The mean nearest-neighbour distance of TaVO5 (Cmcm) as a function of pressure: search for the target value

At which pressure does the mean nearest-neighbour distance of TaVO5 (Cmcm) come to 1.7934 Å, within 0.0010 Å? This is answered by PBEsol calculations carried out in VASP. The settings available for runs are limited to 0, 2, 4 and 6 GPa.

The first run, at 6 GPa, gives 1.7865 Å. It is known that pressure usually brings the atoms closer together. With the current value too low, 2 GPa was therefore chosen next, and 1.8011 Å was obtained. A straight line through the last two runs reaches the target at about 4.1 GPa. The nearest available setting is 4 GPa, which gives 1.7937 Å. With this, 1.7934 Å is matched within the tolerance after three runs, and the search is closed.